We searched for the strain along [110] under uniaxial stress that brought the band gap of BP (zinc blende) to 0.89 eV, within 0.02 eV, using PBE calculations performed with GPAW. The grid of settings comprised -3, -2, -1 and 0 % only.

The first run, at 0 %, gave 1.25 eV. Since the result from the extreme setting used first was too high, all remaining candidates lay on one side of it. The run with −2 % followed and yielded 1.02 eV. A straight line through the last two runs reached the target at about −3.1 %. The nearest available setting was −3 %, which gave 0.90 eV. This lay close enough to the target of 0.89 eV, and the search stopped after three runs.